Using PBEsol in VASP, we calculate the band gap of one candidate at a time, looking among 10 crystals of space group F-43m for one that gives 5.4 eV within 0.2 eV.

Earlier calculations give the mean nearest-neighbour distance for every candidate, as shown in the following table.

```
candidate   mean nearest-neighbour distance (Å)
Si5GeN8                                    1.83
CsRbMnHgF6                                 2.22
CaLiAlHg                                   2.94
Zn2HgSn                                    2.98
MgZnAl4Te8                                 2.72
KLaHfSnO6                                  2.20
FeNi4CuS8                                  2.18
ZnWO4                                      1.80
KLaCd4                                     3.19
CsClO4                                     1.77
```

A useful pattern from earlier results: among crystals of space group F-43m, a larger mean nearest-neighbour distance mostly comes with a smaller band gap. We will use this as a guide.

First up is CsRbMnHgF6, for which we obtain 1.2 eV. To bring the value up toward the target, we try CsClO4, with a smaller mean nearest-neighbour distance of 1.77 Å. The result is 5.5 eV. This is within the tolerance of the target, so this crystal is the one we were looking for.